# Finding the strain along [010] under uniaxial stress that gives HfTiI8 (P2) a chosen transverse strain

The question now is at which strain along [010] under uniaxial stress the transverse strain of HfTiI8 (P2) reaches -0.179 %, to within 0.020 %. I answer it with PBE+D3(BJ) calculations in GPAW. Runs are possible at -1, -0.5, +0.5 and +1 %, and at no other settings.

At -1 % I obtain 0.204 %. The value so far is too high. Since a crystal that is stretched in one direction usually shrinks across it, I move to -0.5 %, which gives 0.101 %.

If the value changed linearly, the target would be reached at about +0.86 %. The closest available setting is +1 %. It gives -0.193 %. That meets the target -0.179 % within the tolerance, and I stop.